Calculations with HSEsol in VASP are used, one candidate at a time, to find which of 14 crystals of space group Cm reaches a minimum direct gap of 2.226 eV, allowing 0.200 eV. The geometries are taken from an earlier relaxation carried out with PBEsol.

For each candidate, the table gives the mean atomic mass, which is known in advance.

```
candidate   mean atomic mass (u)
Sc2SiSnO7                  31.70
Na3Cu5O4                   37.56
Zr3GeO8                    39.52
Zn6Te5Se                   92.44
MgZn3Te4                   91.36
Ge2SnSe3                   83.48
Ge5Te2Se2S                 80.84
Ti3GeO8                    28.69
Y2HfSiO7                   45.13
Lu2HfSiO7                  60.77
Sc2GaInO6                  37.04
AlIn4As5                   86.09
GeAs2Te2S2                 77.40
Sc2SiGeO7                  27.51
```

The choice is guided by earlier results for crystals of space group Cm, in which the minimum direct gap mostly falls as the mean atomic mass rises. The crystal Zn6Te5Se comes first, and its minimum direct gap turns out to be 1.978 eV. As the result is too low, the search moves to a lower mean atomic mass and takes MgZn3Te4 (91.36 u), which comes out at 2.145 eV. With this the result falls inside the tolerance, which identifies the crystal that was looked for.